# The volume per atom of MgNiO2 (R-3m) as a function of biaxial strain in the (0001) plane

Using PBEsol in VASP, we looked for the biaxial strain in the (0001) plane at which the volume per atom of MgNiO2 (R-3m) comes to 8.89 Å³, allowing a deviation of 0.03 Å³. Calculations are available only at -2.4, -1.2, 0, +1.2 and +2.4 %, so the answer is limited to these settings.

Starting at 0 %, we obtain 9.08 Å³. Given that stretching a crystal usually gives it more volume, a value that is too high points toward -1.2 %, and the run there gave 8.95 Å³. That step went the right way but not far enough, so we moved further to -2.4 %, which gives 8.82 Å³. No setting meets the tolerance. The target of 8.89 Å³ lies between the results at the neighbouring settings -2.4 % and -1.2 %, but neither is close enough. The nearest is -1.2 %, with 8.95 Å³, and a straight line between the two results reaches the target at about -1.8 %.